Among 10 elemental crystals, we look for a Young's modulus of 93.3 GPa within 6.0 GPa, running SevenNet-0 calculations in SevenNet for one candidate at a time.

The table shows the mean nearest-neighbour distance of every candidate, taken from earlier calculations.

| candidate | structure | mean nearest-neighbour distance (Å) |
|---|---|---|
| Co | fcc | 2.4907 |
| Pt | hcp | 2.8074 |
| Al | hcp | 2.8456 |
| Pt | fcc | 2.8136 |
| Zr | fcc | 3.2140 |
| Fe | fcc | 2.4708 |
| Na | bcc | 3.6415 |
| As | Pm-3m | 2.7290 |
| C | diamond | 1.5464 |
| W | bcc | 2.7627 |

Earlier results for elemental crystals show that those with a larger mean nearest-neighbour distance mostly have a lower Young's modulus, and this guides the choice.

The search begins with Co. Its Young's modulus is 146.8 GPa. Too high. We therefore turn to As, whose mean nearest-neighbour distance is larger at 2.7290 Å, and obtain 119.6 GPa. The linear estimate through the last two points is a mean nearest-neighbour distance of 2.9594 Å. The nearest candidate still open is Al, with 2.8456 Å. The result is 60.5 GPa. The result is too low, so we move to a crystal with a smaller mean nearest-neighbour distance: W, with 2.7627 Å. It gives 90.9 GPa. This is the crystal in question, and the search ends after four runs.